AlN (rock salt): determination of the share of N replaced by P required for a specified density

The aim is to establish, by PET-OMAD-S calculations in UPET, the share of N replaced by P at which the density of AlN (rock salt) equals 3.07 g/cm³ to within 0.02 g/cm³. Calculations can only be run at the following settings: 0, 25, 50, 75 and 100 %.

Starting at 100 %, the value obtained is 3.03 g/cm³.

Starting from an extreme setting produced a value that is too low, so every remaining candidate lies on the opposite side. Running 75 % next yields 3.13 g/cm³.

Neither 75 % nor 100 % gives a result within tolerance, although the target of 3.07 g/cm³ lies between them and no setting sits between the two. The closer of the pair is 100 %, with 3.03 g/cm³. Interpolating linearly gives an estimate of about 90 %.